We look among 8 crystals with the rock-salt structure for one with a band gap of 9.4 eV, within 0.2 eV. Each candidate is calculated separately with PBE+SOC in GPAW 26.7.0. The structures used here were not relaxed with the same method: they had been relaxed with r2SCAN beforehand.

The table lists the mean atomic mass of the candidates, which is known in advance.

```
candidate	mean atomic mass (u)
AgF	63
BaTe	132
LiF	13
BaS	85
NaF	21
CsF	76
BaSe	108
KF	29
```

In earlier work on crystals with the rock-salt structure, crystals with a higher mean atomic mass mostly had a smaller band gap. We rely on this trend, within crystals with the rock-salt structure, to pick the next candidate.

The first candidate is AgF, and its band gap comes out as 0.0 eV. As the value falls short of the target, the next candidate is chosen with a lower mean atomic mass. This is NaF (21 u), which yields 6.5 eV. The result is below target, so LiF, with a lower mean atomic mass of 13 u, is next. It gives 9.4 eV. That makes it the crystal we set out to find.